Volume per atom of Cs2GeSnBr6 (P4/mmm) as a function of share of Br replaced by Cl

This part of the data set records a search for the share of Br replaced by Cl that brings the volume per atom of Cs2GeSnBr6 (P4/mmm) to 35.943 Å³, to within 0.200 Å³, using calculations with PBE+D3 in CP2K 2026.2. Calculations in this data set can be run only at 0, 33.3, 50, 83.3 and 100 %, and no intermediate settings are available.

At 50 %, the starting point, the calculation yields 34.867 Å³. Because the value falls short of the target and the right direction cannot be told from a single run, a second run is placed at 83.3 %, with the result 33.354 Å³.

Drawing a straight line through the two most recent results puts the target at about 26 %. The closest setting that can be used is 33.3 %, which gives 35.844 Å³. At 33.3 % the calculation gives 35.844 Å³, close enough to 35.943 Å³, and the search ends after three runs.